# Adjusting strain along [100] under uniaxial stress to set the volume per atom of Ge2SiN4 (I-42d)

Calculations with PBE in VASP 6.6.1 were used to find the strain along [100] under uniaxial stress that brings the volume per atom of Ge2SiN4 (I-42d) to 10.90 Å³ within 0.01 Å³. Within this data set, the setting takes the values -3, -1.5, 0, +1.5 and +3 % only.

At -3 %, the first calculation yields 10.85 Å³. The result is too low. The side of the next step is fixed by the fact that stretching a crystal usually gives it more volume, and the run at -1.5 % gave 10.90 Å³. The deviation from the target of 10.90 Å³ is within the tolerance, and the search ends after two runs.